### Finding the biaxial strain in the (001) plane that gives Na3ScCl6 (P2_1/c) a chosen volume per atom

The goal here is to find the biaxial strain in the (001) plane at which Na3ScCl6 (P2_1/c) has a volume per atom of 24.19 Å³, within 0.03 Å³. We answer this with PBE, using the unnamed code. Keep in mind that the settings are fixed in advance. Only -2.4, -1.6, -0.8 and 0 % can be used.

As a starting point, we take 0 %. The result is 24.62 Å³. At this point the value is too high. It is known that stretching a crystal usually gives it more volume, so the search moves to -1.6 %. The result there is 24.21 Å³. Since this is close enough to 24.19 Å³, the search is complete.